# Electron affinity of films that contain bromine: search for a set value

We seek, among 9 films that contain bromine, one whose electron affinity is 3.6 eV within 0.1 eV, calculating the electron affinity of one candidate at a time with PBEsol in the unnamed code. The table lists the band gap of each candidate as obtained in earlier calculations.

```
candidate           crystal structure                     film  band gap (eV)
LiBr(001)                   rock salt                    8.1 Å          4.892
Cs3Rb3IBr2Cl3(010)               Cmm2                    8.7 Å          3.861
Zn6As3BrCl2(10-10)               P31m                   12.3 Å          0.643
GaAgBrN(11-20)                    R3m                    6.7 Å          0.892
Mg2BrCl3(11-20)                 P-6m2                   10.8 Å          2.986
Na2Li3Br5(001)                      –  14 Å, Na at the surface          4.671
CsCaBr3(10-10)               P6_3/mmc                   20.0 Å          4.190
Cd2H2BrClO2(11-20)               P3m1                    7.4 Å          2.810
RbBrO3(11-20)                     R3m                    9.2 Å          4.168
```

Earlier results for films that contain bromine show that those with a larger band gap mostly have a smaller electron affinity. This guides the choice among the candidates. The first candidate is Zn6As3BrCl2(10-10). Its electron affinity: 4.2 eV. Above the target, so the choice moves to a larger band gap. GaAgBrN(11-20) (0.892 eV) gives 4.9 eV. The result for GaAgBrN(11-20) moved away from the target, against the rule of thumb. So band gap is not all that counts. The search continues. Since the last result is too high, the next candidate has a larger band gap: Mg2BrCl3(11-20), at 2.986 eV, giving 3.6 eV. This crystal is the one sought, and the search ends.